### Finding the biaxial strain in the (0001) plane that gives SrBiAsO6 (P312) a chosen mean nearest-neighbour distance

Which biaxial strain in the (0001) plane gives SrBiAsO6 (P312) a mean nearest-neighbour distance of 1.9617 Å? The tolerance is 0.0020 Å. Runs with PBEsol in the unnamed code settle this. The permitted settings are -2.4, -1.2, 0, +1.2 and +2.4 %. Runs at other settings are not possible.

A first calculation at −2.4 % yields 1.9475 Å.

It is known that stretching a crystal usually moves its atoms apart. The value reached so far is too low. The next run therefore uses 0 %. Its result is 1.9630 Å.

The result matches the target of 1.9617 Å within the tolerance. The search stops after two runs.

By interpolation, the value of 1.9617 Å lies at about −0.20 %.